## Matching a target band gap within a set of crystals that contain zinc

The task is to pick, from 13 crystals that contain zinc, a crystal whose band gap is 3.3 eV, within 0.1 eV. The band gap is computed with LAK in VASP, one candidate after another. All structures used here come from an earlier relaxation with PBE.

The mean atomic mass is already known for every candidate, as listed below.

| candidate | structure | mean atomic mass (u) |
|---|---|---|
| MgHfZn3O6 | R3m | 45.0 |
| ZrTiZn2O6 | R-3 | 36.6 |
| CaZnSn2 | P4/mmm | 85.7 |
| Zn3Te2S | I-4m2 | 80.6 |
| Mn2ZnPt | P4mm | 92.6 |
| Mg2Zn3Cd2Te7 | R3m | 97.3 |
| ZnPbTeSe | R3m | 119.8 |
| ZnCdSnPb2Se5 | Cm | 110.6 |
| ZnCd3Te3Se | R3m | 108.0 |
| Zn2CdO3 | C2 | 48.5 |
| MgZnSe2 | R3m | 61.9 |
| TiZn2GeO6 | R3 | 34.7 |
| K4ZnP2 | R-3m | 40.5 |

Among crystals that contain zinc, the earlier results show a trend: a higher mean atomic mass mostly comes with a smaller band gap. This tells us where to look. The first candidate, K4ZnP2, gives 1.4 eV. Too low, so the next choice is TiZn2GeO6, whose mean atomic mass is lower at 34.7 u. The result is 3.3 eV. That is within tolerance, so this crystal is the answer to the search.